The task is to find the pressure for which the band gap of Ba2TiSnO6 (P4/mmm) equals 4.097 eV, allowing 0.010 eV. Runs are done with PBE0 in the unnamed code. Before these runs the structures were relaxed with a different method, PBE. We are restricted to 0, 3, 6, 9 and 12 GPa. Any other setting cannot be run.

At 0 GPa the result is 3.984 eV. A value below the target at the end of the range leaves only one direction open. The run with 6 GPa comes next and gives 4.091 eV. This is close enough to 4.097 eV, so the search ends here, after two runs.